Searching crystals of space group Imm2 for a wanted band gap

The search runs over 11 crystals of space group Imm2. The target band gap is 0.90 eV, within 0.05 eV. One candidate at a time gets a rev-vdW-DF2 calculation in Quantum ESPRESSO 7.5. First, the known values. Earlier calculations give each candidate's volume per atom, as listed here.

```
candidate    volume per atom (Å³)
AlPd3Pb2Cl2                 22.65
AlB3PN3                     11.44
Mo2Se3S                     19.90
AlB3AsN3                    11.87
TaW3Te8                     25.93
AlB3SbN3                    12.84
TaNb3S8                     18.98
SiGe3                       22.34
WMo3Te2S6                   20.11
B4PN3                       10.81
Ge3C2                       14.11
```

We can lean on earlier results for crystals of space group Imm2. In those, the band gap is mostly smaller where the volume per atom is larger. So we pick candidates with that in mind.

Take AlPd3Pb2Cl2 first. It gives 0.00 eV. Below target. We go to Ge3C2, with its smaller volume per atom of 14.11 Å³, and get 0.00 eV. The result is too low, so the next volume per atom should be smaller. B4PN3 has 10.81 Å³. It gives 1.38 eV. Use the last two results for a linear estimate. It gives a volume per atom near 11.96 Å³. The best match left is AlB3AsN3, at 11.87 Å³, which gives 1.04 eV. The last two results define a straight line. That line reaches the target near a volume per atom of 12.31 Å³. So we take AlB3SbN3, at 12.84 Å³, and get 0.73 eV. Start with the rule that guided the search. Combined with our results, it says the volume per atom should lie between 11.87 Å³ and 12.84 Å³. Then compare that with the candidates still untried. There is no overlap. The nearest we came was 1.04 eV, for AlB3AsN3. So we stop here without finding the crystal we wanted.